At which biaxial strain in the (100) plane does the mean nearest-neighbour distance of Cd3Te2S (I-4m2) come to 2.743 Å? The tolerance is 0.001 Å. To answer this, I ran PBE calculations in VASP. We were limited to runs at -1, 0, +1 and +2 %.

A first run is made at 0 %. It gives 2.735 Å. So far the result is too low. Since stretching a crystal usually moves its atoms apart, the next setting should be +2 %. The run with +2 % gives 2.752 Å.

Following a straight line through the last two points, the target lies near +0.9 %. The next run is therefore at +1 %. It gives 2.743 Å. This value is close enough to 2.743 Å. No further runs are needed.